Target: a density of 4.327 g/cm³ for Mg2SiGeN4 (Pc), within 0.100 g/cm³. Variable: share of Mg replaced by Sn. Method: PBE in VASP 6.6.1. Only the settings 0, 25, 50, 75 and 100 % are accessible to the calculations.

A first calculation at 100 % gives 6.000 g/cm³. The first run used the outermost setting and gave a value that is too high. Only settings on one side remain, so the next run uses 75 %. It gives 5.432 g/cm³. By a linear estimate through the last two points, the target lies at about 26 %. The next run uses 25 % and yields 4.309 g/cm³. With this result inside the tolerance of the target, the search is complete.